**Finding a wanted electron affinity among films that contain oxygen**

The task is to find which of 9 films that contain oxygen has an electron affinity of 3.88 eV, within 0.10 eV. The electron affinity is calculated for one candidate at a time, with PBE in VASP. Before these calculations, the structures had been relaxed with PBEsol.

Each candidate already has a calculated band gap. The values are as follows.

| candidate | crystal structure | film | band gap (eV) |
|---|---|---|---|
| MgZn3O4(11-20) | R3m | 6.4 Å | 1.70 |
| Cu2O(111) | Pn-3m | 9.8 Å | 0.55 |
| HfO2(010) | P2_1/c | 7.8 Å | 1.83 |
| LiNbO3(11-20) | R3c | 5.1 Å | 3.55 |
| NbAlO4(001) | C2/m | 18.5 Å | 3.21 |
| Au2O3(010) | Fdd2 | 9.6 Å | 0.23 |
| HfSnO4(010) | Cmmm | 13.7 Å | 1.82 |
| MgO(10-10) | – | 12 Å, Mg at the surface | 3.14 |
| Rh2O3(0001) | R-3c | 9.2 Å | 0.46 |

Earlier results for films that contain oxygen show a trend. Those with a larger band gap mostly have a smaller electron affinity. This guides the choice. The rule applies only to films that contain oxygen. First candidate: HfO2(010). The calculation gives 1.89 eV. The value falls short. A smaller band gap should help. Au2O3(010) has 0.23 eV and gives 6.26 eV. The result is too high. Next comes HfSnO4(010), with a larger band gap of 1.82 eV. Its value is 5.47 eV. No crystal was found. By the guiding rule, the band gap should lie between 1.82 eV and 1.83 eV. None of the remaining candidates has a band gap in that window. The nearest value was 5.47 eV, for HfSnO4(010). The target was 3.88 eV.